**Pressure needed for a target elastic constant C12 of Ta (bcc)**

Aim: find the pressure at which the elastic constant C12 of Ta (bcc) reaches 175 GPa, within 3 GPa. Calculations with PET-OMAD-S in UPET answer this. Calculations can be done at 0, 4, 8, 12 and 16 GPa and at no other setting.

The first run, at 0 GPa, gives 163 GPa.

The first run used a setting at one end of the range. Its value was too low. Only settings on one side remain. The next run uses 4 GPa. It gives 176 GPa.

This is within the tolerance. The search ends.